For Si3N4 (P6_3/m), the pressure is varied until the volume per atom equals 10.007 Å³ within 0.030 Å³. Each run uses r2SCAN in VASP 6.6.1. The available settings are restricted to 0, 5, 10 and 15 GPa.

A first calculation at 0 GPa gives 10.392 Å³. With the result too high, the search turns to the side indicated by physics: pressure lowers the volume per atom. Accordingly, 10 GPa is run next and returns 10.018 Å³. The value is within the tolerance. The search ends.